Which of the crystals that contain nickel has the required maximum zone-centre phonon frequency without LO shift

In this exercise, the maximum zone-centre phonon frequency without LO shift of 14 crystals that contain nickel is calculated candidate by candidate with EAM in LAMMPS 22 Jul 2025, until one is found at 314.2 cm⁻¹ within 4.0 cm⁻¹.

We begin from the values of volume per atom found in earlier calculations, which are given for each candidate in the table.

\begin{tabular}{lrr}
\hline
candidate & structure & volume per atom (Å³) \\
\hline
Fe2Ni3Au3 & Pmmm & 13.4 \\
TiNi9Mo2 & R3m & 12.0 \\
Fe3Ni7Pt2 & Pmmm & 11.4 \\
Fe5Co6NiPt2 & P4mm & 11.5 \\
CoNi2Cu3 & Pmmm & 11.4 \\
Fe7Ni & Cmmm & 11.7 \\
Fe2Co3Ni6Pt & Pm & 11.2 \\
Fe2Ni2PdPt3 & Pmm2 & 12.8 \\
Co2NiPd2 & R3m & 12.8 \\
CoNi3Pd2 & Amm2 & 12.4 \\
Al2Co3Ni2Cu3 & Pm & 12.2 \\
FeNi3Pd2 & P4mm & 12.5 \\
Ni3PdPt4 & P4mm & 13.3 \\
Co3Ni7PdPt & Pmmm & 11.6 \\
\hline
\end{tabular}

For crystals that contain nickel, earlier results indicate that the maximum zone-centre phonon frequency without LO shift is mostly lower where the volume per atom is larger. The choice of candidate is guided accordingly. The search starts at Fe2Ni2PdPt3, whose calculated maximum zone-centre phonon frequency without LO shift is 250.9 cm⁻¹. Too low a value calls for a smaller volume per atom. The next candidate is Fe7Ni, at 11.7 Å³, and it yields 312.7 cm⁻¹. This crystal is therefore the one sought, and the search ends here.